Tuning the in-plane stress of BeNi (CsCl type) by biaxial strain in the (001) plane

The question considered here is the biaxial strain in the (001) plane at which BeNi (CsCl type) attains an in-plane stress of 1.647 GPa, with a tolerance of 0.300 GPa. Calculations with LAK, carried out in VASP, are used to answer it. Calculations are available only at -1.6, -0.8, +0.8 and +1.6 %.

Initially, a run is made at +1.6 %. It returns 3.852 GPa.

Because more stretching needs more tensile stress, a value that is too high points to +0.8 % as the next setting. This run gives 1.573 GPa.

This satisfies the tolerance. The search therefore ends, having required two runs in total.